We look for the biaxial strain in the (001) plane that gives SiC (zinc blende) a band gap of 1.199 eV, within 0.020 eV, using PBE calculations in VASP. For this exercise, the available settings are limited to 0, +1, +2 and +3 %.

The search begins at 0 %, which gives 1.371 eV. Since the starting setting was an extreme one and its result came out too high, the search can only move in one direction. Trying +2 % gives 1.061 eV. Drawing a straight line through the last two results gives an estimate of about +1.1 %. We run at +1 %, the nearest available setting, and get 1.212 eV. With this, the result is within the tolerance and we stop after three runs.